## Search among crystals of three elements for a given maximum zone-centre phonon frequency without LO shift

Search among 9 crystals of three elements for a maximum zone-centre phonon frequency without LO shift of 583.33 cm⁻¹, tolerance 20.00 cm⁻¹. Each candidate run separately with SevenNet-0 in SevenNet 0.13.0.

Mean atomic mass for all candidates, known beforehand:

```
candidate         structure  mean atomic mass (u)
SrZrC4                 C2/m                 37.81
VBiO3                   R3m                 61.58
Zr2Hf3N5               R-3m                 78.80
NiPdSn2               P-3m1                100.63
Sc5In2N7               C2/m                 39.46
Ge6SeS5                P2/m                 56.25
HfPbO3     cubic perovskite                 86.74
InCu2Sb               P-6m2                 90.92
AgHgO                P4/mmm                108.15
```

We pick using a trend seen before in crystals of three elements. Those with a higher mean atomic mass mostly have a lower maximum zone-centre phonon frequency without LO shift. The trend is not assumed beyond crystals of three elements.

Run 1 is Zr2Hf3N5. Its maximum zone-centre phonon frequency without LO shift comes out at 488.46 cm⁻¹. Under target, so lower mean atomic mass next. Candidate VBiO3, mean atomic mass 61.58 u. Result: 463.79 cm⁻¹. VBiO3 moved away from the target, against the rule of thumb. So mean atomic mass is not all that counts. Search continues. Under target, so lower mean atomic mass next. Candidate Sc5In2N7, mean atomic mass 39.46 u. Result: 586.23 cm⁻¹. This is the one. We stop here.